This search covers 12 crystals that contain gold. The target is a mean nearest-neighbour distance of 2.6484 Å, within 0.0200 Å. r2SCAN+SOC calculations in the unnamed plane-wave code are run for one candidate at a time. Each candidate's mean atomic mass is already known. The table below shows these values.

| candidate | mean atomic mass (u) |
|---|---|
| GaAuSnS4 (I-4) | 73.38 |
| AuPt (P4/mmm) | 196.03 |
| CuAuSn2 (P-3m1) | 124.48 |
| AuBi (NiAs type) | 202.97 |
| Au3Pd (I4/mmm) | 174.33 |
| In2AgAuS4 (I-4) | 82.84 |
| V5Au (Cmmm) | 75.28 |
| Cu3Au (Cu3Au type) | 96.90 |
| Li2AuBi (F-43m) | 104.96 |
| TiAu7Pt (Imm2) | 180.19 |
| CuAuSn (R-3m) | 126.41 |
| LiAu (CsCl type) | 101.95 |

The choice of candidates follows a trend seen in earlier results for crystals that contain gold. In these, a higher mean atomic mass usually comes with a larger mean nearest-neighbour distance.

First, Li2AuBi is calculated. The result is 2.9184 Å.

Too high, so we move to a lower mean atomic mass. The candidate is GaAuSnS4, at 73.38 u. The calculation yields 2.3403 Å.

A straight line through the last two results puts the target at a mean atomic mass of about 90.21 u. Of the crystals left, Cu3Au comes nearest with 96.90 u, and it gives 2.6368 Å.

This crystal meets the requirement. The search ends after three runs.